## Screening crystals that contain sulfur by Debye temperature

This search goes through 16 crystals that contain sulfur one at a time, calculating the Debye temperature with PET-OMAD-S in UPET 0.3.1, until one reaches 332.8 K within 8.0 K. The volume per atom of each candidate is already known from earlier calculations:

```
candidate            volume per atom (Å³)
MgS (wurtzite)                     22.536
Sn2PbSe2S (P3m1)                   26.117
NaBiS2 (Cmmm)                      23.359
Mg3BeSeS3 (R3m)                    21.171
Hg5Te4S (Imm2)                     32.534
Ta3WS8 (Cmmm)                      19.119
Cd2Ag4GeSnS8 (Pm)                  22.998
Ge2SeS (R-3m)                      20.233
CuAg3Ge2S6 (P1)                    20.581
Zn6Te3Se2S (P3m1)                  24.633
Zn4Te2SeS (R3m)                    24.308
Hg2TeS (P3m1)                      29.870
Mg2SeS (R3m)                       24.281
InCdPS (R3m)                       25.126
Zn6Se5S (Cm)                       21.811
Li2S (antifluorite)                15.047
```

Going by earlier results for crystals that contain sulfur, candidates with a larger volume per atom should mostly have a lower Debye temperature, so the choice is made on that basis.

The search starts with Mg2SeS, giving 267.9 K. The result is below the target, so we moved to Zn6Se5S, whose volume per atom is smaller at 21.811 Å³. It gives 281.0 K. Too low. A smaller volume per atom should help, so Ta3WS8 (19.119 Å³) comes next, giving 288.8 K. Below the target, hence a smaller volume per atom: Li2S, with 15.047 Å³, gives 571.0 K. No crystal was found. On the evidence gathered and the rule steering the search, the volume per atom ought to lie between 15.047 Å³ and 19.119 Å³, and no untried candidate has a volume per atom in that range. The best result was Ta3WS8's, at 288.8 K.